Here 14 crystals of four elements are screened for a volume per atom of 14.88 Å³, with a tolerance of 0.20 Å³, by calculating one candidate after the other with PBEsol in VASP.

For all candidates the mean atomic mass is known in advance, as shown in the following table.

```
candidate	mean atomic mass (u)
Zr3Hf3N4O6 (Cm)	60
TiCo2MoSi2 (Pmc2_1)	53
TaNb5AsP5 (Cm)	73
NiPd2RuGe2 (P-4m2)	86
YSc2AlN4 (P4/mmm)	33
V2GaBiO8 (P-1)	42
Sr2TaInO6 (P2_1/c)	57
NbPtSiP (P4/nmm)	87
GaCd2AgO4 (I-42m)	58
Al7Co4CuRh2 (Amm2)	50
HfNiRuSi2 (Cccm)	79
Hf3Ti2WN6 (Pm)	75
V2ZnCdO7 (C2/m)	36
MgZn2CdTe4 (Cm)	97
```

Earlier results for crystals of four elements show that those with a higher mean atomic mass mostly have a larger volume per atom, which helps guide the choice of the next candidate.

The search begins with HfNiRuSi2, for which the volume per atom is 14.20 Å³. The value falls short, so the next choice is NiPd2RuGe2, whose mean atomic mass of 86 u is higher. Its result is 14.16 Å³. The result for NiPd2RuGe2 moved away from the target, against the rule of thumb, so the mean atomic mass is evidently not all that matters. The search continues regardless. Being too low, this calls for a candidate with a mean atomic mass that is higher. NbPtSiP, at 87 u, gives 14.96 Å³. This is the crystal we were looking for, so the search stops here.